MgGeN2 (P3m1): locating a target volume per atom as a function of pressure

The pressure at which the volume per atom of MgGeN2 (P3m1) reaches 11.353 Å³, within 0.030 Å³, is determined from PBEsol calculations performed with VASP. The search was confined to the discrete settings 0, 2, 4, 6 and 8 GPa.

An initial run at 0 GPa yields 11.971 Å³. The value obtained so far was too high. Since pressure lowers the volume per atom, the search was moved to 4 GPa, where 11.652 Å³ was obtained. The target is estimated at roughly 7.7 GPa by a straight line through the last two points. The calculation is performed at the nearest available setting, 8 GPa, giving 11.373 Å³. The tolerance is therefore satisfied, and the search was completed after three runs.

All runs described above are listed in the table below in the order in which they were performed.

```
pressure (GPa)  volume per atom (Å³)
0                             11.971
4                             11.652
8                             11.373
```